Worked exercise: screening crystals that contain gallium for a given band gap

The target was a band gap of 3.0 eV, with a tolerance of 0.1 eV, and the candidates were 15 crystals that contain gallium. Each run used PBEsol in CP2K 2026.2 and covered a single candidate. The calculations started from structures that had been relaxed with r2SCAN.

The known mean atomic mass of each candidate is given below.

```
candidate          mean atomic mass (u)
GaNiPdAs (Pmn2_1)                  77.4
AlGa5P6 (C222)                     46.8
Al2Ga2GeO8 (C2/m)                  30.3
ScAlGa2N4 (Pm)                     33.4
LuYGa2O6 (Imm2)                    49.9
Ga3In2Sb5 (R3m)                   104.8
GaRe3 (Pm-3n)                     157.1
LaYGa2O6 (I-42m)                   46.3
Ga2SbN (P3m1)                      68.8
Ga4AsPN2 (I-42m)                   51.6
Ga2SbAs (P3m1)                     84.0
AlGaIr2 (P4/mmm)                  120.3
Ga3AsP2 (P-4m2)                    57.7
Ga3In2P5 (R3m)                     59.4
AlGa4InP6 (P3m1)                   50.5
```

For crystals that contain gallium, earlier results indicated that a higher mean atomic mass mostly went with a smaller band gap. We used this to choose among the candidates.

Starting with Ga2SbN, we found a band gap of 0.0 eV. The last value fell short of the target, so Al2Ga2GeO8, with its lower mean atomic mass of 30.3 u, was calculated next, giving 3.0 eV. The value was close enough to 3.0 eV, and the search stopped with this crystal.